Si3N4 (P31c): adjusting biaxial strain in the (10-10) plane to reach a set band gap

Runs with PBE in VASP search for the biaxial strain in the (10-10) plane that brings the band gap of Si3N4 (P31c) to 4.58 eV, within 0.01 eV. Runs are possible only at -2.4, -1.6, -0.8 and 0 %.

Starting at 0 % yields 4.66 eV. Already at an end of the range, the first run gave a value that is too high. That leaves settings on one side only. Next is -1.6 %, which gives 4.49 eV. Drawing a straight line through the last two results puts the target at about -0.75 %. The run at -0.8 %, the nearest setting, gives 4.58 eV. That is within the tolerance of the target, so the search ends.